At which biaxial strain in the (001) plane does the density of Ta2O5 (C2/c) reach 8.61 g/cm³, within 0.01 g/cm³? Calculations with PBEsol in Quantum ESPRESSO are used to answer this. Calculations are available at 0, +0.5, +1 and +1.5 % and at no other settings.

We begin at 0 %, where the calculation yields 8.77 g/cm³. With the current result too high, the next step follows from the fact that stretching a crystal usually lowers its density. That step is +0.5 %, and its value is 8.72 g/cm³. The linear estimate from the last two runs is about +1.60 %, and the nearest available setting, +1.5 %, yields 8.61 g/cm³. Here the result agrees with the target of 8.61 g/cm³ to within the tolerance, and the search closes after three runs.